# Adjusting the strain along [0001] under uniaxial stress to reach a target volume per atom in WC (WC type)

At which strain along [0001] under uniaxial stress does the volume per atom of WC (WC type) reach 10.174 Å³, within 0.010 Å³? To answer this I ran calculations with MACE-MPA-0 in MACE. Only the settings -2.4, -1.2, 0, +1.2 and +2.4 % can be run, and no values in between.

The calculation at 0 %, the first of the series, gave 10.234 Å³. It is known that stretching a crystal usually gives it more volume. As the value was too high, the next run used -1.2 %, and the result was 10.180 Å³. With this result the target is met within the tolerance, after two runs.